### On the share of Si replaced by Sn required for a prescribed bulk modulus of SiGe (zinc blende)

At which share of Si replaced by Sn does the bulk modulus of SiGe (zinc blende) come to 61.31 GPa, within 2.00 GPa? This is determined from r2SCAN calculations carried out in VASP. The available runs are restricted to 0, 25, 50, 75 and 100 %, and no intermediate settings can be computed.

Starting at 0 %, the calculation returns 84.93 GPa. The search began at an extreme of the available settings. The value obtained there was too high, which leaves only settings on one side. Of these, 50 % is taken next and gives 67.64 GPa. A linear estimate from the last two runs gives about 68 %. Since 75 % is the nearest available setting, it is used next, yielding 59.94 GPa. With this result inside the tolerance, the search ends.

The runs described above are listed below in the order in which they were performed.

\begin{tabular}{lr}
\hline
share replaced (\%) & bulk modulus (GPa) \\
\hline
0 & 84.93 \\
50 & 67.64 \\
75 & 59.94 \\
\hline
\end{tabular}